The aim is to find the share of Zn replaced by Be for which ZnTe (zinc blende) has a static permittivity of 8.6, with a tolerance of 0.1. Each run is a calculation with PBEsol in VASP 6.6.1. Results can be looked up for the settings 25, 50, 75 and 100 %, but not for any intermediate setting.

Starting at 50 %, we obtain 10.1. This value is too high. With only one run we cannot tell in which direction to move, so we try 100 % next and get 8.5. Since this is within the tolerance, the search is complete.